The question is which pressure brings the minimum direct gap of NaCl (rock salt) to 6.54 eV within 0.03 eV. I calculate this with r2SCAN in VASP 6.6.1. I could only run the calculations at 0, 1, 2, 3 and 4 GPa.

At 0 GPa, the first result is 6.04 eV. The first run uses the setting at one end of the range and gives a value that is too low. Only settings on one side remain, so 2 GPa comes next. It gives 6.33 eV.

A linear estimate from the last two runs puts the target near 3.4 GPa, so I run at 3 GPa, the closest available setting. It gives 6.45 eV. The last two runs, joined by a straight line, point to about 3.7 GPa. I take 4 GPa as the nearest setting and obtain 6.56 eV. This is within the tolerance, so I stopped after four runs.